In this part we want to find which of 8 crystals of four elements has an effective electron mass of 0.36 mₑ, within 0.03 mₑ. The effective electron mass is calculated for one candidate at a time with r2SCAN in VASP. All crystal structures come from an earlier relaxation with PBEsol. Here are the band gaps of all the candidates, as found in earlier calculations.

```
candidate            band gap (eV)
ScTaPb2O6 (Amm2)              3.19
RbInBrCl (P4mm)               2.98
Ba4SiGe3O12 (P1)              4.34
LaYTa2O8 (P2)                 4.43
CsRbPb2Br6 (P4/mmm)           1.93
Cd2Si2Sb3P (C2)               0.81
Mg2ZnCdO4 (P4/mmm)            0.87
AlGa4In2P7 (Imm2)             1.64
```

For crystals of four elements, a larger band gap usually goes along with a larger effective electron mass, based on earlier results. This helped us choose the next candidate.

1. The first candidate is Ba4SiGe3O12, and its effective electron mass comes out as 0.46 mₑ.
2. The value is above the target, so we picked RbInBrCl, which has a smaller band gap (2.98 eV). Its result is 0.35 mₑ.

This crystal fits the target of 0.36 mₑ, and the search ends after two runs.